Runs with r2SCAN+rVV10 in VASP search for the biaxial strain in the (0001) plane that brings the in-plane stress of ZrPCl (P3m1) to 1.35 GPa, within 0.30 GPa. The available settings are -2.4, -1.2, +1.2 and +2.4 %, and nothing in between can be run.

The first run, at +2.4 %, gives 2.81 GPa.

So far the result is too high, and more stretching needs more tensile stress. That points to -1.2 %, which gives -1.60 GPa.

The last two results, joined by a straight line, point to about +1.2 %. At +1.2 %, the closest setting, the value is 1.47 GPa.

This lies within the tolerance. Done in three runs.